## Searching over the pressure for a chosen density of HfAlPd2 (Heusler)

Which pressure brings the density of HfAlPd2 (Heusler) to 11.02 g/cm³, give or take 0.04 g/cm³? The calculations below, done with PBEsol in CP2K 2026.2, settle it. Settings other than 0, 4, 8 and 16 GPa could not be run, so only those values are covered.

The first run, at 0 GPa, gives 10.77 g/cm³. Here the physics helps: pressure raises the density. With the current value too low, the search moves to 8 GPa, giving 11.23 g/cm³.

Based on a straight line through the previous two runs, about 4.3 GPa should do it. Running at 4 GPa, the nearest option, gives 11.01 g/cm³. That matches 11.02 g/cm³ within tolerance, so the search is done.